Adjusting the strain along [110] under uniaxial stress to give PdRh (P4/mmm) a chosen Fermi velocity

Here I looked for the strain along [110] under uniaxial stress that gives PdRh (P4/mmm) a Fermi velocity of 3.60 ×10⁵ m/s, allowing a deviation of 0.01 ×10⁵ m/s. All runs used PBEsol in VASP 6.6.1. Since the calculations can only be done at -3.6, -2.4, -1.2 and 0 %, the question really comes down to which of these settings gets closest.

At −3.6 %, the starting point, the result is 3.44 ×10⁵ m/s.

Starting at an extreme setting has a useful consequence here: the value was too low, so every remaining candidate lies on the same side. The next run used −2.4 % and returned 3.49 ×10⁵ m/s.

From the last two runs, a linear estimate gives about +0.2 %. Taking the nearest available setting, 0 %, the result is 3.59 ×10⁵ m/s.

Since this is within the tolerance, the search is finished, with three runs in total.